Here the change in volume per atom of TiSe2 (CdI2 type) should come out at −1.16 %, within 0.10 %. The unknown is the pressure. We search for it with LDA runs in CP2K 2026.2. We can only run the calculations at 0.5, 1, 1.5 and 2 GPa.

A first calculation at 1 GPa gives −2.08 %. That is too low. One run cannot show which way to go, so we try a second setting, at 0.5 GPa. It gives −1.10 %. That lies within the tolerance. The search is complete after two runs.